The search covers 10 crystals that contain europium, with a volume per atom of 11.8 Å³, within 0.4 Å³, as the aim. One candidate at a time is calculated with MACE-MPA-0 in MACE 0.3.16.

The mean atomic mass of each candidate is already known and is listed below.

```
candidate	mean atomic mass (u)
SrEu2IrO6 (Fm-3m)	67.98
EuAl4 (I4/mmm)	51.98
CaEuTi2O6 (P4/mmm)	38.38
EuCd2As2 (P-3m1)	105.32
BaEuTi2O6 (P4/mmm)	48.10
EuTiSO2 (P4/mmm)	52.78
EuRh2SiAs (Cmcm)	92.16
LaEuAl6Ru4 (P6/mmm)	71.42
EuSi2 (P4_132)	69.38
BaEuO2 (P4/mmm)	80.32
```

Among crystals that contain europium, a higher mean atomic mass has mostly come with a larger volume per atom in earlier results, which guides the selection. For EuCd2As2, the first candidate, the volume per atom comes out as 25.5 Å³. Too high. Moving to a lower mean atomic mass, the next candidate is CaEuTi2O6 (38.38 u), which gives 12.0 Å³. With this value inside the tolerance, the search is complete after two runs.